The aim is a band gap of 1.004 eV for AlP (wurtzite), with a tolerance of 0.040 eV. The required biaxial strain in the (11-20) plane is located by a series of LDA calculations in GPAW 26.7.0. The settings considered here are restricted to -3.6, -2.4, -1.2 and 0 %.

At 0 %, a value of 1.787 eV is obtained. The first calculation used the setting at one end of the range and gave a value above the target. The search was accordingly restricted to the remaining side, where -1.2 % yielded 1.532 eV. From a straight line through the two most recent results, the target is expected at about -3.7 %. The run is made at -3.6 %, the nearest available setting, and gives 1.015 eV. The target is thus reached within the tolerance, and the search was completed after three runs.

A complete list of the runs, arranged chronologically, is given in the following table.

```
strain (%)  band gap (eV)
0                   1.787
-1.2                1.532
-3.6                1.015
```